# Matching a wanted bulk modulus among crystals that contain indium

The goal is a crystal with a bulk modulus of 50.14 GPa, within 4.00 GPa, from a pool of 10 crystals that contain indium. Calculations with SevenNet-0, run in SevenNet 0.13.0, check the candidates one by one. From earlier calculations, the volume per atom of each candidate is already known:

| candidate | structure | volume per atom (Å³) |
|---|---|---|
| Zn2In2CdO6 | R3m | 14.018 |
| ScInN2 | C2 | 12.243 |
| AlInP2 | P-4m2 | 23.452 |
| AlInPd | half-Heusler | 19.997 |
| InCuSeS | Cc | 23.484 |
| YGa2InN4 | P-42m | 14.464 |
| Sc2AlInO6 | R3 | 11.403 |
| YSc2In2N5 | Cm | 12.795 |
| Hf4Ta2In5 | C2/c | 21.961 |
| Ba2NbInO6 | P4/mmm | 15.007 |

Earlier results for crystals that contain indium show that those with a larger volume per atom mostly have a lower bulk modulus. This guides the choice of the next candidate.

We begin with Ba2NbInO6. Its bulk modulus comes out as 128.37 GPa. The result lies above the target. We move to a crystal with a larger volume per atom, InCuSeS (23.484 Å³), and get 52.45 GPa. That is close enough to the target to end the search, after two runs, with this crystal.